The question is which of 13 crystals that contain potassium has a density of 1.553 g/cm³, within 0.200 g/cm³. The density is calculated for one candidate at a time with PBE in VASP 6.6.1. The mean atomic mass of each candidate is already known. The table lists it.

```
candidate         mean atomic mass (u)
K2ZrO2 (P4/mbm)                   40.3
KSiH (P4/nmm)                     22.7
K4CuPb (P6/mmm)                   71.2
KRu4 (I4/m)                       88.7
K2Be2Pt (P6/mmm)                  58.3
KSi2 (fluorite)                   31.8
K2BrF (R-3m)                      44.3
K5Au (P-6m2)                      65.4
KZnF3 (R-3m)                      32.3
KNb3O (P4/mmm)                    66.8
KPrI4 (P6/mmm)                   114.6
K2NbO3 (P-6m2)                    36.5
K2FeO3 (P6/mmm)                   30.3
```

Among crystals that contain potassium, a higher mean atomic mass mostly goes with a higher density. This rule comes from earlier results. It is used to pick the next candidate.

Candidate one is K2FeO3. The calculated value is 2.366 g/cm³.

The target is lower. Hence KSiH is tried, whose mean atomic mass is lower at 22.7 u. Its value is 1.730 g/cm³.

This crystal meets the target of 1.553 g/cm³. The search ends here.